The question was at which biaxial strain in the (010) plane the strain normal to the plane of TaWMo2Se8 (Pmm2) reaches -0.278 %, to within 0.060 %. I've tried to answer it with GFN1-xTB calculations in tblite. The set-up only allows runs at -2.4, -1.2, +1.2 and +2.4 %, so I can't check any intermediate values.

To begin with I did a run at -1.2 % and got 0.310 %.

Because a crystal that is stretched in a plane usually gets thinner across it, a value that is too high tells you which side of the range to search. I therefore went to +2.4 % and got -0.560 %.

Fitting a straight line to the last two runs points to about +1.2 %. The run at +1.2 %, as close to that as the settings allow, gave -0.281 %.

That falls within the tolerance, so no further runs were needed.